### Screening crystals that contain nitrogen by band gap

We search 10 crystals that contain nitrogen for a band gap of 0.28 eV, with a tolerance of 0.06 eV, calculating one candidate at a time with WC in Elk 10.4.9. Before these calculations, all structures were relaxed using PBEsol.

Each candidate is listed below together with its mean atomic mass, which is known in advance.

| candidate | structure | mean atomic mass (u) |
|---|---|---|
| InAlN2 | P3m1 | 42.5 |
| HfMoCN | P3m1 | 75.1 |
| Li9P2N | R-3m | 11.5 |
| ScHfN2 | P4/mmm | 62.9 |
| AlIn3N4 | Pm-3m | 53.4 |
| LiMgN | half-Heusler | 15.1 |
| La3InN | Pm-3m | 109.1 |
| NbN | I4_1md | 53.5 |
| HfNb2CN2 | P-3m1 | 67.4 |
| YGaN2 | R-3m | 46.7 |

For crystals that contain nitrogen, previous calculations suggest that as the mean atomic mass rises, the band gap tends to fall. We choose the next candidate on that basis.

The first candidate is YGaN2, whose band gap comes out at 1.47 eV. Too high. A higher mean atomic mass should help, so HfMoCN is next, with a mean atomic mass of 75.1 u. It gives 0.00 eV. From a straight line through the two most recent results, we need a mean atomic mass of about 69.7 u. HfNb2CN2, with 67.4 u, is the closest of the remaining candidates and gives 0.00 eV. This is too low, so the next candidate should have a lower mean atomic mass: NbN, with 53.5 u. It gives 0.25 eV. As this falls within the tolerance, the search ends with this crystal, after four runs in total.